The target is a mean nearest-neighbour distance of 2.7300 Å, with a tolerance of 0.0300 Å. We compute candidates from 13 crystals of space group Cmm2 one after the other, using PBE in GPAW. The following table gives the known mean atomic mass of each candidate:

| candidate | mean atomic mass (u) |
|---|---|
| TiNbV2O8 | 30.89 |
| Zn3Cd3C2S2 | 62.15 |
| Nb2WMo3 | 109.58 |
| Si5Sn2Pb | 73.13 |
| HfSi3Ge2C2 | 54.00 |
| ZrHf2Pb3O9 | 80.92 |
| Nb2WMo | 116.40 |
| AlGa3P2N2 | 40.76 |
| AlGa3As2P2 | 55.99 |
| Zr2HfTiO8 | 44.73 |
| ZnCd3Te2S2 | 90.24 |
| ZrNb2Pb3O9 | 69.51 |
| ZrHfTiVO8 | 41.38 |

Earlier results indicate that, among crystals of space group Cmm2, the mean nearest-neighbour distance is mostly larger when the mean atomic mass is higher. We let this guide the search.

1. We start with Si5Sn2Pb. The calculation gives 2.5090 Å.
2. To raise the result, we pick ZrHf2Pb3O9, whose mean atomic mass is higher at 80.92 u. The calculation gives 2.1536 Å.
3. The rule of thumb fails for ZrHf2Pb3O9, so more than the mean atomic mass matters here. We go on with the search. To raise the result, we pick Nb2WMo, whose mean atomic mass is higher at 116.40 u. The calculation gives 2.7477 Å.

The result lies within the tolerance. We take this crystal as the answer and end the search.